We have 9 crystals of space group Pmmm and want one with a Grüneisen parameter of 1.247, give or take 0.020. The Grüneisen parameter is calculated with PBEsol, using Quantum ESPRESSO 7.5, for one crystal at a time. Earlier calculations provide the Debye temperature for all candidates, listed here.

| candidate | elastic Debye temperature (K) |
|---|---|
| MgTiB4 | 1151 |
| ScHfB4 | 849 |
| MgScB4 | 1100 |
| HfNbB4 | 789 |
| HfTaB4 | 699 |
| TiTaAl2 | 413 |
| HfTiB4 | 876 |
| YScB4 | 916 |
| HfAlB4 | 696 |

Among crystals of space group Pmmm, a higher Debye temperature has mostly gone with a smaller Grüneisen parameter in earlier results. This tells us where to look first.

1. We start with HfTiB4. Its Grüneisen parameter is 1.335.
2. Too high. We therefore choose YScB4, with a higher Debye temperature of 916 K, and obtain 1.240.

So this crystal fits the target within the tolerance, and we stop here.